Locating a crystal with a given effective electron mass among crystals that contain zinc

Which of 11 crystals that contain zinc has an effective electron mass of 0.22 mₑ, to within 0.01 mₑ? The effective electron mass is calculated for one candidate at a time, with LDA in SIESTA 5.4.2. The geometries come from an earlier relaxation with PBE.

For each candidate the band gap is known from earlier work, and the values are shown below.

```json
[
  {"candidate": "ZnSiO3", "structure": "R32", "band gap (eV)": 3.15},
  {"candidate": "Ca3ZnO4", "structure": "Pm-3m", "band gap (eV)": 1.06},
  {"candidate": "Li2Zn2AsP", "structure": "R3m", "band gap (eV)": 0.87},
  {"candidate": "ZnSiO3", "structure": "R-3", "band gap (eV)": 3.64},
  {"candidate": "HfZnO3", "structure": "Cm", "band gap (eV)": 2.84},
  {"candidate": "ZnGeO3", "structure": "R-3", "band gap (eV)": 2.06},
  {"candidate": "Zn4SiGe3N8", "structure": "P1", "band gap (eV)": 2.04},
  {"candidate": "MgZn4CdO6", "structure": "Cm", "band gap (eV)": 0.81},
  {"candidate": "MgZnGa4O8", "structure": "F-43m", "band gap (eV)": 2.59},
  {"candidate": "ZnGa2Se4", "structure": "I-42m", "band gap (eV)": 0.85},
  {"candidate": "Zn3GeO4", "structure": "P3m1", "band gap (eV)": 0.59}
]
```

To guide the choice, we rely on earlier results for crystals that contain zinc: where the band gap is larger, the effective electron mass is mostly larger as well.

1. For Li2Zn2AsP, the first candidate, the calculated effective electron mass is 0.07 mₑ.
2. Too low. A larger band gap should help, so MgZnGa4O8 is next, with a band gap of 2.59 eV. It gives 0.24 mₑ.
3. From a straight line through the two most recent results, we need a band gap of about 2.39 eV. ZnGeO3, with 2.06 eV, is the closest of the remaining candidates and gives 0.21 mₑ.

That matches the target of 0.22 mₑ within the tolerance, and the search is complete after three runs.